## A target Fermi velocity among crystals with the Heusler structure

Among 10 crystals with the Heusler structure, we look for one whose Fermi velocity is 8.75 ×10⁵ m/s, allowing 0.20 ×10⁵ m/s. Each candidate's Fermi velocity is calculated in turn using MS2 in GPAW. The geometries were taken from an earlier relaxation with PBE, a method different from the one used here.

For each candidate, the mean atomic mass is known in advance, as the following table shows.

```
candidate,mean atomic mass (u)
AlNi2Ge,54
LiIn2Ru,84
Ga2AuPd,111
LiIn2Rh,85
LiGa2Au,86
LiIn2Ir,107
Ga2AgAu,111
Ni2RuGe,73
LiIn2Pd,86
MnNi2Ge,61
```

Among crystals with the Heusler structure, a higher mean atomic mass has mostly gone together with a higher Fermi velocity in earlier results. This trend, which we apply only within crystals with the Heusler structure, guides our choice.

The search starts with Ga2AgAu, for which the result is 11.60 ×10⁵ m/s.

That is too high, so the next candidate should have a lower mean atomic mass: LiGa2Au, with 86 u, which gives 10.61 ×10⁵ m/s.

The result is too high, so we pick Ni2RuGe, which has a lower mean atomic mass of 73 u. Its calculation gives 2.29 ×10⁵ m/s.

The linear estimate from the last two results is a mean atomic mass of roughly 83 u. Among those left, LiIn2Ru, at 84 u, is nearest, and its calculation gives 6.21 ×10⁵ m/s.

Since the result is below the target, we turn to a crystal with a higher mean atomic mass, namely LiIn2Rh (85 u). It gives 8.95 ×10⁵ m/s.

The search is thus finished after five runs, since this crystal is the one we set out to find.